This search finds the strain along [010] under uniaxial stress for which the mean nearest-neighbour distance of Si2Ge3Sn3 (Pmm2) equals 2.541 Å within 0.001 Å. Calculations: PBEsol, VASP 6.6.1. The available settings are -1, 0, +1 and +2 %. No other settings can be run.

We start at 0 %. The result is 2.537 Å. The current value is too low, and stretching a crystal usually moves its atoms apart. We therefore try +1 % and get 2.540 Å. This lies within the tolerance of the target. The search took two runs.